Among 11 crystals of space group P422, one with a lattice parameter a of 6.020 Å, within 0.030 Å, is sought. Each candidate gets its own PET-OMat-S calculation in UPET 0.3.1. For guidance, the known mean atomic mass of all candidates:

| candidate | mean atomic mass (u) |
|---|---|
| Nb8AlNi2Si | 76.31 |
| HfTi2MoO8 | 41.51 |
| Ta8Co3Ni | 140.26 |
| NiPtRh2Pb8 | 176.43 |
| ZrWTe8 | 129.59 |
| Hf8AlGe3 | 139.40 |
| Al8CoCu2Rh | 42.07 |
| HfWTe8 | 138.31 |
| TiWTe8 | 125.25 |
| Ta8CoNi3 | 140.22 |
| TaNbSe8 | 90.56 |

Guide for the choice: in earlier results for crystals of space group P422, mean atomic mass and lattice parameter a mostly rise together, a higher mean atomic mass with a larger lattice parameter a. Starting with HfWTe8: 6.641 Å. The value lies above the target. A lower mean atomic mass is called for, and TaNbSe8, at 90.56 u, gives 6.019 Å. The search ends here, with this crystal as the answer.